## Searching crystals of space group R3 for a target formation energy

This memo tracks a search through 11 crystals of space group R3 for a formation energy of -1.775 eV/atom, within 0.100 eV/atom. Each candidate is run separately with PBE in VASP 6.6.1.

From earlier calculations, the candidates have the following values of volume per atom:

| candidate | volume per atom (Å³) |
|---|---|
| CdCuGe2O6 | 11.0 |
| TiRu2BiO6 | 12.0 |
| LuAl2GaS6 | 19.5 |
| Ti2AlRuO6 | 10.2 |
| Ga7Sb3P4 | 24.3 |
| LiTaO3 | 11.9 |
| InB2P3 | 16.2 |
| Au4SnSb | 21.2 |
| Zr6CN3 | 14.8 |
| Ga3InO6 | 10.8 |
| YFeBi2O6 | 14.6 |

The choice is guided by earlier results for crystals of space group R3, where a larger volume per atom usually came with a higher formation energy.

Our first run is on TiRu2BiO6, which gives -1.383 eV/atom. The result is above target, so a smaller volume per atom is called for. Ga3InO6 has 10.8 Å³ and comes out at -1.727 eV/atom. So this is the one, and the search ends here.